Using PET-OMat-S in UPET, we calculate the Debye temperature of 9 crystals that contain gadolinium one at a time until one comes to 227 K, within 6 K. For every candidate we already know the mean atomic mass, given in the following table.

```
candidate	structure	mean atomic mass (u)
GdMgIr4	F-43m	158
GdInN2	R-3m	75
Gd2SiGe	Amm2	104
GdCoNi4	Cmmm	75
Gd2O3	P-4m2	72
GdYSb2	R-3m	122
GdCoAgB2	I-4m2	69
GdYPt2Bi2	R3m	176
GdY	R-3m	123
```

Within crystals that contain gadolinium, earlier results show the mean atomic masses and Debye temperatures mostly moving in opposite directions, with a higher mean atomic mass usually meaning a lower Debye temperature. This is what guides our choice.

For the first candidate, GdInN2, the calculation gives 370 K. That is too high, so next comes a crystal with a higher mean atomic mass: GdMgIr4, whose mean atomic mass is 158 u. It gives 225 K. The value agrees with the target within the tolerance, and the search is complete after two runs.